# Picking a candidate from crystals of space group Cm with a given bulk modulus

To find which of 10 crystals of space group Cm has a bulk modulus of 165.40 GPa within 5.00 GPa, I calculated the bulk modulus for one candidate at a time with PET-OMAD-S in UPET 0.3.1.

Earlier calculations give the following mean nearest-neighbour distances for the candidates:

```
candidate,mean nearest-neighbour distance (Å)
Ga7As3P4,2.3734
In6SbAs5,2.6494
Al3GaB2N6,1.6905
Pd3Pt5Si4Ge4,2.4514
ZnCd3Hg4Te8,2.7694
AlGa2In2P5,2.3918
GaIn4BSb6,2.6151
NaLiSi2Ge2N6,1.8210
Na2In2SeS3,2.7050
Sc2Sb2Te5Se,2.8434
```

Among crystals of space group Cm, a larger mean nearest-neighbour distance has mostly gone together with a lower bulk modulus in earlier results, and we can use that to pick candidates.

The calculation for Ga7As3P4, the first candidate, gives 71.60 GPa. To bring the value up, the next candidate needs a smaller mean nearest-neighbour distance. That is Al3GaB2N6, with 1.6905 Å, which gives 168.72 GPa. So this crystal is the one, found after two runs.